# Films that contain aluminium: matching a target surface energy

Among 10 films that contain aluminium, one with a surface energy of 1.052 J/m² is sought. The tolerance is 0.030 J/m². Candidates are calculated one after the other with PET-MAD-S 1.6+D3(BJ) in UPET 0.3.1. Earlier calculations give the mean nearest-neighbour distance of each candidate. The table lists them.

```
candidate         crystal structure    film  mean nearest-neighbour distance (Å)
AlInP2(11-20)                   R3m  12.1 Å                               2.3855
AlGa3Bi2As2(010)                 Cm   6.5 Å                               2.5185
Al2SbP(11-20)                   R3m   8.2 Å                               2.4193
Sc3AlInN5(010)                   Cm   6.7 Å                               2.1276
AlIn2As2P(010)                   Cm   8.3 Å                               2.4409
AlAs(110)               zinc blende  10.1 Å                               2.4297
InAlN2(110)                   I-42d   8.3 Å                               1.9076
AlGaInAs3(11-20)               P3m1   8.3 Å                               2.4616
AlGaO3(100)                    C2/m  15.7 Å                               1.8291
AlGa2SbP2(11-20)               P3m1   6.1 Å                               2.3888
```

Among films that contain aluminium, a larger mean nearest-neighbour distance mostly goes with a lower surface energy. Earlier results show this. The choice of candidate follows from it.

1. A first calculation for AlGaInAs3(11-20) gives 0.781 J/m².
2. Too low. The next pick is AlGa2SbP2(11-20), whose mean nearest-neighbour distance is smaller, at 2.3888 Å. The result is 0.828 J/m².
3. This lies below the target. The search moves to a smaller mean nearest-neighbour distance. The candidate is AlInP2(11-20) (2.3855 Å), and it gives 0.943 J/m².
4. That is too low. The next candidate has a smaller mean nearest-neighbour distance. It is Sc3AlInN5(010), with a mean nearest-neighbour distance of 2.1276 Å. It gives 1.553 J/m².

No crystal was found. By the guiding rule, the mean nearest-neighbour distance should lie between 2.1276 Å and 2.3855 Å. None of the remaining candidates has a mean nearest-neighbour distance in that window. The nearest value was 0.943 J/m², for AlInP2(11-20). The target was 1.052 J/m².